Of 12 crystals of four elements, one is sought whose Debye temperature comes to 139.34 K, within 20.00 K. Each candidate is calculated in turn with PET-MAD-S 1.6 in UPET.

The mean atomic mass of the candidates, known in advance, is listed below.

```
candidate    structure  mean atomic mass (u)
Hf2TiNbN4         Imma                    69
In2Ag7Au2Sn       Amm2                   125
Ta2NbCN2         P-6m2                    82
WMoSiC            Pmm2                    80
TiAlIrW          F-43m                   113
Ta4InTe4Se4      F-43m                   128
KSnPBr2          P-6m2                    70
MgCdHg2S4         Pmm2                    83
Cs3RbBa4I12         Pm                   128
TaNb2CN2          P3m1                    68
In5SbAs3P           Cm                    95
ScAlBiN3          P3m1                    54
```

Among crystals of four elements, a higher mean atomic mass has mostly gone with a lower Debye temperature in earlier results, and the search uses this as a guide. Starting with Ta2NbCN2, the result is 565.79 K. This is too high, so the next candidate has a higher mean atomic mass: Ta4InTe4Se4, at 128 u. It gives 150.00 K. The result lies within the tolerance, so this crystal is the one sought. The search took two runs.